**Which pressure puts the minimum direct gap of AlSb (zinc blende) where I want it**

Using HSE06 in PySCF, I vary the pressure until the minimum direct gap of AlSb (zinc blende) is 2.555 eV to within 0.040 eV. I used structures relaxed beforehand with PBEsol. My runs have to be done at one of 0, 2, 4 and 6 GPa.

The first run, at 0 GPa, gives 2.261 eV. My starting point was already at the end of the range, and the result there was too low. That leaves only one direction to go, so the next run was 4 GPa, which gave 2.835 eV. The last two runs, joined by a straight line, point to about 2.0 GPa. The closest I can take is 2 GPa, which gives 2.565 eV. This is within tolerance, so the search ends after three runs.